This section searches 15 crystals of three elements for one with a minimum direct gap of 7.598 eV within 0.300 eV. Each candidate's minimum direct gap is calculated in turn with G0W0@HSE06, using VASP. The geometries used here are not relaxed with the same method as the properties. They come from an earlier relaxation with HSE06.

The candidates, with their previously known mean atomic masses, are these:

```
candidate  structure  mean atomic mass (u)
SiGeO4           I-4                    27
K2PtCl6        Fm-3m                    54
TiSiO4         F-43m                    23
InAgSe2        I-42d                    95
AlInP2          P3m1                    51
Cs2PtCl6       Fm-3m                    75
Sc2AlN3         C2/c                    26
NbTlO4          P2/c                    60
GeCO4            I-4                    25
NbAlO4          C2/m                    31
AlGa2N3         P3m1                    35
Al3InP4         Amm2                    40
Sc2InN3         C2/c                    41
HfSiO4         F-43m                    45
GaBN2            R3m                    27
```

The choice is guided by earlier results for crystals of three elements, in which a higher mean atomic mass usually accompanies a smaller minimum direct gap. Starting with Cs2PtCl6 gives a minimum direct gap of 5.244 eV. Since the result is below the target, NbTlO4 is chosen next for its lower mean atomic mass of 60 u. Its result is 4.108 eV. With NbTlO4 the value drifted away from the target instead of approaching it. This indicates that the mean atomic mass is not the whole story, and the search continues. Since the result is below the target, NbAlO4 is chosen next for its lower mean atomic mass of 31 u. Its result is 6.482 eV. The result lies below the target. The next choice, TiSiO4, has a lower mean atomic mass of 23 u and gives 7.871 eV. That matches the target of 7.598 eV to within tolerance, so this crystal is the one sought, found after four runs.